### Steering the maximum zone-centre phonon frequency without LO shift of PbS (rock salt) with the pressure

Which pressure puts the maximum zone-centre phonon frequency without LO shift of PbS (rock salt) at 105.1 cm⁻¹, allowing 3.0 cm⁻¹ either way? Runs with PET-OMAD-S in UPET 0.3.1 provide the answer. Runs were possible at a fixed set of values, namely 0, 1.5, 3 and 6 GPa.

At 0 GPa, the first calculation yields 71.2 cm⁻¹. The first run sat at one end of the range of settings, and its result came out too low. That leaves settings on one side only. The next run, at 1.5 GPa, gives 89.5 cm⁻¹. Drawing a straight line through the last two results points to about 2.8 GPa. The closest setting we can use is 3 GPa. It gives 104.0 cm⁻¹. This result is close enough to the target of 105.1 cm⁻¹. The search is over after three runs.